Among 10 crystals that contain phosphorus, the aim is to find a crystal with a Young's modulus of 106.26 GPa, within 8.00 GPa. The calculations use PET-OMAD-S in UPET 0.3.1 and treat one candidate at a time.

For each candidate, the volume per atom is already known from earlier calculations and is given below.

| candidate | structure | volume per atom (Å³) |
|---|---|---|
| TaNb2P3 | I4/mmm | 16.02 |
| Sn2Pb2P2BrCl | P2/m | 26.78 |
| Al2B3P4N | Cm | 15.27 |
| Al4AsP3 | P-43m | 21.04 |
| GaIn2P3 | I-4m2 | 23.57 |
| B5P3N2 | Imm2 | 9.11 |
| Al6SbAs4P | Cm | 23.38 |
| Cs2AuPBr6 | P4/mmm | 30.53 |
| Al2Ga2P3N | Cm | 18.20 |
| Ti2PN | R-3m | 11.95 |

Since earlier results for crystals that contain phosphorus show that those with a larger volume per atom mostly have a lower Young's modulus, the volume per atom of each candidate offered a guide to where its Young's modulus would lie.

1. The first candidate is B5P3N2, and its Young's modulus comes out as 429.03 GPa.
2. The result lies above the target. The next candidate therefore has a larger volume per atom: Cs2AuPBr6, at 30.53 Å³, which gives 33.81 GPa.
3. The last two results, joined by a straight line, point to a volume per atom of about 26.60 Å³. Running Sn2Pb2P2BrCl (26.78 Å³), the nearest remaining, gives 45.44 GPa.
4. The result lies below the target. The next candidate therefore has a smaller volume per atom: Al6SbAs4P, at 23.38 Å³, which gives 90.53 GPa.
5. A straight line through the last two results puts the target at a volume per atom of about 22.19 Å³. Of the candidates left, Al4AsP3 comes nearest (21.04 Å³), and it gives 103.69 GPa.

With this, the search has found the crystal it was looking for after five runs.